Which of the crystals of four elements has the wanted mean nearest-neighbour distance?

Which of 11 crystals of four elements has a mean nearest-neighbour distance of 2.528 Å, within 0.030 Å? I calculate the mean nearest-neighbour distance with r2SCAN in the unnamed plane-wave code, one candidate at a time.

For every candidate I already know the mean atomic mass, as the following table shows.

```
candidate    structure  mean atomic mass (u)
La4Pt4BiSb3      P-43m                   159
Cs2CuAuO2         C2/m                    93
CdGeBiP            R3m                   106
AlGaCO             R3m                    31
MgZn5Te5S         P3m1                    85
SiGe2Sn3C2        Cmm2                    69
Li2CdCo6Si3       Cmmm                    47
Hf2Ti5NbSi8       Pmm2                    57
HfTiPb2O6         I4mm                    74
Mg2TaSb3O12       Cmm2                    44
YNi2B2C         I4/mmm                    40
```

Among crystals of four elements, a higher mean atomic mass mostly goes with a larger mean nearest-neighbour distance, as earlier results show. This tells me which candidate to try. I begin the search with SiGe2Sn3C2 and obtain a mean nearest-neighbour distance of 2.166 Å. The result lies below the target. Next I take CdGeBiP, with a higher mean atomic mass of 106 u, and obtain 2.562 Å. The linear estimate from the last two results is a mean atomic mass of about 103 u. Among the remaining crystals, Cs2CuAuO2 with 93 u is nearest, and its result is 2.254 Å. After three runs, I end the search here. Going by the results so far and the rule I used to choose candidates, the crystal I am looking for should have a mean atomic mass between 93 u and 106 u. None of the crystals I have not yet tried falls in that range. The closest I came was CdGeBiP, with 2.562 Å.